We sought the strain along [111] under uniaxial stress at which the phonon-limited electron mobility at 300 K along the stress of BAs (zinc blende) reaches 983 cm²/(V s) within 40 cm²/(V s), using PBEsol calculations in Quantum ESPRESSO 7.5. The mobility also draws on other calculations: HSE06 bands from VASP, and GGA electron–phonon couplings from Quantum ESPRESSO. Calculations are available only at the following settings: 0, +1.5, +3 and +4.5 %.

At 0 %, the calculation gives 1343 cm²/(V s). Since the initial calculation was performed at the extreme setting and already exceeded the target, the search could continue in one direction only. The setting +3 % was examined next and yielded 960 cm²/(V s). This agrees with the target of 983 cm²/(V s) within the tolerance, and the search ends after two runs. The exact target of 983 cm²/(V s) corresponds, by interpolation between the runs, to about +2.82 %.